For 14 films with (001) faces, the ionisation energy is calculated with HSE06@PBE in GPAW 26.7.0, candidate by candidate, until one reaches 6.0 eV within 0.2 eV. These calculations start from structures relaxed with another method, PBEsol.

The table below collects the band gap of all candidates, as obtained in earlier calculations.

```
candidate,crystal structure,film,band gap (eV)
Na3PTeS3(001),–,"14 Å, Te at the surface",2.567
HfSO(001),P2_13,5.6 Å,3.761
ZnP2(001),P4_32_12,18.4 Å,2.126
TeO2(001),P4_32_12,9.3 Å,3.828
BaSrPdO3(001),–,"13 Å, Ba at the surface",1.876
SrWO4(001),I4_1/a,11.8 Å,6.254
AgAsO2(001),C2,18.9 Å,3.479
TlHgSe(001),–,"7 Å, Tl at the surface",0.953
GaInO3(001),C2/m,11.8 Å,2.153
AlHO2(001),Pa-3,11.9 Å,6.026
Ir2SbAsS2(001),P2_1,17.7 Å,1.054
Al2Si2O7(001),C2/c,4.4 Å,5.571
Ca3AsN(001),Pnma,6.6 Å,1.133
ZnSnO3(001),C2/m,5.9 Å,3.552
```

In films with (001) faces, the ionisation energy is mostly higher when the band gap is larger, as earlier results show. The search uses this trend to pick candidates.

1. The search starts with AlHO2(001), which gives 8.3 eV.
2. With the value too high, TeO2(001) follows, with a smaller band gap of 3.828 eV. It yields 6.3 eV.
3. From the last two results, a linear estimate puts the target at about 3.498 eV in band gap. Among those left, AgAsO2(001) is nearest at 3.479 eV, and its result is 6.1 eV.

That is within the tolerance, which ends the search with this crystal.